**Crystals of space group Amm2 that contain nitrogen: locating a target mean nearest-neighbour distance**

Which of 8 crystals of space group Amm2 that contain nitrogen has a mean nearest-neighbour distance of 2.2381 Å, within 0.0100 Å? Candidates are calculated one after another with MACE-MPA-0 in MACE.

Below, the candidates appear with their mean atomic mass, which is known in advance.

```
candidate  mean atomic mass (u)
Ti4Ta4CN7                  64.1
GePN3                      29.1
GaAl3N4                    25.8
TaNb2CN2                   67.8
ZrHf3N2                   109.1
Cr2MoCN2                   40.0
ZrTiW2N2                   89.1
Hf4Ti4CN7                  63.5
```

For crystals of space group Amm2 that contain nitrogen, earlier results show that the mean nearest-neighbour distance is mostly larger where the mean atomic mass is higher. This rule guides which candidate comes next.

The search opens with Hf4Ti4CN7, whose mean nearest-neighbour distance comes out as 2.1667 Å. Since the result falls short of the target, TaNb2CN2 follows, its mean atomic mass being higher at 67.8 u. The result is 2.2345 Å. That value meets the target of 2.2381 Å, so this crystal is the one looked for.